Which of 15 crystals that contain phosphorus has a longitudinal speed of sound of 6.152 km/s, within 0.100 km/s? To answer this, candidates are calculated one after another using MACE-MPA-0 in MACE. The mean atomic mass is already known for every candidate and is listed below.

```
candidate    structure  mean atomic mass (u)
Al2In4Sb3P3       P3m1                    81
Al2Ga4Sb3P3         Cm                    66
Nb6As5P          P-62m                    80
In4SbP3          I-42m                    84
BP            wurtzite                    21
AlGa5As5P         P3m1                    65
Lu2BiP            R-3m                   147
AlGa2P2N          P3m1                    40
CaMgNb2P4       P4/mmm                    47
Sc3PO7             R3m                    25
GaIn5As5P         P3m1                    87
LaMgPO            R-3m                    53
Ca4AsPO         P4/mmm                    40
Al2Ga4P3N3          Cm                    39
Ga2CuPS2         I-4m2                    50
```

Earlier results for crystals that contain phosphorus show that those with a higher mean atomic mass mostly have a lower longitudinal speed of sound, and this guides the choice of candidates.

1. First to be calculated is AlGa5As5P, with a longitudinal speed of sound of 5.059 km/s.
2. Since the result is below the target, AlGa2P2N is chosen next for its lower mean atomic mass of 40 u. Its result is 6.463 km/s.
3. A straight line through the two most recent results gives an estimated mean atomic mass of 46 u for the target. CaMgNb2P4, whose mean atomic mass of 47 u is the nearest available, gives 6.150 km/s.

This crystal is therefore the one being looked for.